Calculations with SevenNet-0, run in SevenNet 0.13.0, were set up to find the pressure at which the volume per atom of Co4NiSi10 (Immm) reached 12.37 Å³, give or take 0.03 Å³. Only a fixed set of settings was available for the simulations: 0, 2, 4 and 8 GPa.

A first calculation at 0 GPa yielded 12.94 Å³. With the current value too high, the search drew on a basic fact: pressure lowers the volume per atom. Following it, the next run was made at 2 GPa and gave 12.77 Å³.

Drawing a straight line through the two latest results suggested about 6.7 GPa. The nearest setting, 8 GPa, gave 12.36 Å³. The run at 8 GPa gave 12.36 Å³, close enough to 12.37 Å³, and the search ended after three runs.